### Matching a target formation energy within a set of crystals that contain vanadium

The task is to find, among 10 crystals that contain vanadium, a crystal whose formation energy is -0.454 eV/atom within 0.050 eV/atom. We use PBEsol in the unnamed code and calculate one candidate after the other.

Each candidate comes with a known mean atomic mass, shown in this table.

| candidate | structure | mean atomic mass (u) |
|---|---|---|
| V3Al3N8 | Pm | 24.7 |
| TaVO5 | Pm | 44.6 |
| VCoAsO6 | Cc | 31.2 |
| VPF | Cmmm | 33.6 |
| ZrTi2VSi8 | Amm2 | 38.5 |
| TiVWC | P6_3mc | 73.7 |
| Ta2VMoC2 | P3m1 | 88.8 |
| VW | Fd-3m | 117.4 |
| VPdPt | Pmmn | 117.5 |
| VSn2SbO6 | Pmm2 | 50.6 |

We pick candidates with one trend in mind. In earlier results for crystals that contain vanadium, a higher mean atomic mass mostly came with a higher formation energy.

We start with V3Al3N8. Its formation energy is -0.877 eV/atom. Too low. Next is TaVO5, whose mean atomic mass is higher, at 44.6 u. Its result is -2.524 eV/atom. Unexpectedly, TaVO5 lands further from the target than before. The mean atomic mass alone does not decide the result. We keep searching. We need a higher result, which points to a higher mean atomic mass. VPdPt, with 117.5 u, gives -0.450 eV/atom. That is close enough to the target of -0.454 eV/atom, so the search ends with this crystal after three runs.